## Pressure and the width of the top valence band of GaAs (zinc blende)

Calculations with r2SCAN in the unnamed plane-wave code were used to find at which pressure the width of the top valence band of GaAs (zinc blende) came to 3.63 eV, within 0.06 eV. Only -2, -1, 0, 0.9, 1.8, 4.2, 9, 30, 45 and 60 GPa were available as settings for the runs.

The first run, at 9 GPa, gave 3.90 eV. The value exceeded the target, and one run alone gave no direction. A run at 45 GPa followed and gave 5.22 eV.

From the last two runs, a linear estimate placed the target near 1.64 GPa. The closest setting that could be used was 1.8 GPa, where the value was 3.51 eV. A linear estimate from the last two runs put the target at about 4.83 GPa, so the next run was at 4.2 GPa, the closest setting available. It gave 3.65 eV. This met the target within the tolerance. In all, four runs were made.